We want to find the biaxial strain in the (001) plane at which La2In8Ir (P4/mmm) has a mean nearest-neighbour distance of 3.0907 Å, give or take 0.0010 Å. To do so, we run calculations with CHGNet 0.3.0 in the chgnet package. Only the following settings can be computed: 0, +1.2, +2.4 and +3.6 %.

A first calculation at 0 % yields 3.0835 Å.
With the current result too low, physics offers a clear hint: stretching a crystal usually moves its atoms apart. Following that hint, the search moves to +1.2 %, which gives 3.0911 Å.
That result lies within the tolerance, and the search ends here, after two runs.